The question is this. Which of 10 crystals of three elements has a density of 3.533 g/cm³, within 0.400 g/cm³? The density is calculated for one candidate at a time, with PET-OMat-S in UPET 0.3.1.

The mean atomic mass requires no new calculation. The table shows it for every candidate.

```
candidate          mean atomic mass (u)
AlInP2 (Ima2)                      50.9
Co2Cu2Pt (R3m)                     88.0
TaSnS2 (P6_3/mmc)                  90.9
Mg2SbN3 (Cmc2_1)                   35.4
NiPt2Si6 (P-3m1)                   68.6
LiAlS2 (R3m)                       24.5
NiPtGe (P3m1)                     108.8
HfVN2 (P-3m1)                      64.4
TaWN (R3m)                        126.3
In5As2P3 (Imm2)                    81.7
```

Among crystals of three elements, a higher mean atomic mass mostly goes with a higher density. We use this to guide the search.

The search starts with In5As2P3, which gives 4.901 g/cm³. Too high. We move to a lower mean atomic mass and select NiPt2Si6, with 68.6 u. There the value is 7.356 g/cm³. Against expectation, NiPt2Si6 moved away from the target. The mean atomic mass is a useful guide, but not a complete one. We proceed. Since the value exceeds the target, the search turns to a crystal with a lower mean atomic mass, namely AlInP2 (50.9 u). The result is 3.605 g/cm³. This is the crystal we were looking for.